# Screening point defects in crystals that contain antimony by maximum gap near the Fermi level

The aim is to find, among 10 point defects in crystals that contain antimony, one with a maximum gap near the Fermi level of 0.404 eV, give or take 0.070 eV. Candidates are calculated one by one with HSE06 in the unnamed plane-wave code.

The table below shows each candidate's distance to the site's neighbours, as found in earlier calculations.

| candidate | crystal structure | defect | mean distance to neighbours (Å) |
|---|---|---|---|
| SrCaSb | I4/mmm | Pb-doped, cell of 30 atoms | 3.413 |
| Al6InSb7 | R3m | 3.57% Si | 2.479 |
| CuSbS2 | Pnma | 6.25% I | 2.638 |
| Ga4CdSb4Se | R3m | I-doped, cell of 40 atoms | 2.994 |
| Zn2BiSbO6 | R-3 | F-doped, cell of 30 atoms | 2.246 |
| Cd2Sn2Sb3P | C2 | 8.33% Bi | 2.971 |
| GaCdSbSe | R3m | 25% Ag | 2.663 |
| Mg2InSbN4 | Pmn2_1 | Ga-doped, cell of 64 atoms | 1.981 |
| MgTiNi2Sb2 | I-42d | 25% Te | 2.817 |
| GaSb | zinc blende | As-doped, cell of 32 atoms | 2.787 |

The choice is guided by a trend seen earlier for point defects in crystals that contain antimony: those with a larger distance to the site's neighbours tend to have a smaller maximum gap near the Fermi level. We start with CuSbS2 with 6.25% I. Its maximum gap near the Fermi level comes out at 0.652 eV. The result is above the target. Moving to a larger distance to the site's neighbours, we try MgTiNi2Sb2 with 25% Te (2.817 Å), which gives 0.383 eV. This is the crystal we were looking for, found after two runs.